Searching films with (11-20) faces that contain sulfur for a crystal with a given ionisation energy

Target: an ionisation energy of 6.3 eV, within 0.1 eV, among 9 films with (11-20) faces that contain sulfur. Each candidate is calculated with PBE in VASP, one after the other.

The table below collects the band gap of all candidates, as obtained in earlier calculations.

```
candidate,crystal structure,film,band gap (eV)
Zn2Hg2TeSe2S(11-20),R3m,6.4 Å,1.1
ZnS(11-20),wurtzite,3.8 Å,3.1
Zn3Cd2SeS4(11-20),R3m,4.0 Å,2.4
Cd3Hg3Te2S4(11-20),–,"7 Å, S at the surface",0.6
ZnCdSeS(11-20),R3m,4.1 Å,2.3
Cd2SeS(11-20),R-3m,8.0 Å,0.3
TlBiS2(11-20),R-3m,4.2 Å,2.0
ZnAlInS4(11-20),R3m,9.9 Å,1.3
CdZnS2(11-20),R3m,8.0 Å,2.0
```

Earlier results for films with (11-20) faces that contain sulfur show that those with a larger band gap mostly have a higher ionisation energy. The search uses this to choose the next candidate.

The first run, for Cd3Hg3Te2S4(11-20), yields an ionisation energy of 5.6 eV.

Too low. The next candidate, TlBiS2(11-20), has a larger band gap of 2.0 eV and gives 5.0 eV.

The rule of thumb fails for TlBiS2(11-20), whose result is further from the target. Other factors besides band gap play a part, and the search continues. Since the value is below the target, a crystal with a larger band gap is chosen next. This is ZnS(11-20), at 3.1 eV, and it gives 6.3 eV.

This crystal meets the target of 6.3 eV, found after three runs.